The aim is to find the biaxial strain in the (001) plane at which Mn3Co2Ni (P4/mmm) has a density of 8.267 g/cm³ (within 0.001 g/cm³), using MEAM calculations carried out with LAMMPS. Only the settings -1.6, -0.8, 0, +0.8 and +1.6 % were accessible in the calculations.

At 0 %, the initial value is 8.247 g/cm³.

Given that stretching a crystal usually lowers its density, and that the value so far is too low, the next setting is −0.8 %. It gives 8.267 g/cm³.

The result meets the target of 8.267 g/cm³ within the tolerance, which ends the search.